We search 13 crystals of two elements for a band gap of 3.3 eV within 0.1 eV. The band gap of each candidate is calculated separately with HSE06+D3 in VASP 6.6.1.

The table below gives the mean nearest-neighbour distance of each candidate. All values come from earlier calculations.

| candidate | structure | mean nearest-neighbour distance (Å) |
|---|---|---|
| SiS | Cmc2_1 | 2.1438 |
| HgSe | Pnma | 2.4825 |
| Te2C | P4_2/mnm | 1.8960 |
| SiSe2 | CdI2 type | 2.4444 |
| C5Cl4 | P2_1/c | 1.5285 |
| AsCl3 | R-3 | 2.1854 |
| HgS | Pnma | 2.3556 |
| H3C5 | P2_1/c | 1.1605 |
| In2Se3 | P-3m1 | 2.6933 |
| GeBr3 | R-3 | 2.2856 |
| HfSe2 | R-3m | 2.6601 |
| Ga2Te5 | C2/m | 2.6583 |
| MoS2 | R3m | 2.3811 |

Among crystals of two elements, a larger mean nearest-neighbour distance mostly goes with a smaller band gap. This is known from earlier results. We use it to choose the next candidate. The search starts with In2Se3, which gives 0.8 eV. The result is below the target. A smaller mean nearest-neighbour distance is chosen next: Te2C, with 1.8960 Å, which gives 1.7 eV. The value lies below the target. The next choice is C5Cl4, with a smaller mean nearest-neighbour distance of 1.5285 Å. It gives 3.1 eV. Too low a result calls for a smaller mean nearest-neighbour distance. The candidate H3C5, at 1.1605 Å, gives 3.3 eV. The crystal therefore meets the target. No further candidates were examined.